## A wanted mean nearest-neighbour distance for WMoSe4 (Pmmn), reached by changing the strain along [001] under uniaxial stress

At which strain along [001] under uniaxial stress does the mean nearest-neighbour distance of WMoSe4 (Pmmn) come to 2.522 Å? The tolerance is 0.002 Å. Runs are done with PBE+D3(BJ) in VASP. Calculations can be done for -4.5, -3, -1.5 and 0 % and for no other settings.

The search starts at -3 %, which gives 2.510 Å. The value so far is too low. It is known that stretching a crystal usually moves its atoms apart. So the next setting is 0 %. It gives 2.531 Å. Drawing a straight line through the two latest runs points to about -1.3 %. So the next run is at -1.5 %, which gives 2.521 Å. Done. -1.5 %, with 2.521 Å. Total: three runs.

Here are the runs, in the order in which they were done.

```
strain (%)  mean nearest-neighbour distance (Å)
-3                                        2.510
0                                         2.531
-1.5                                      2.521
```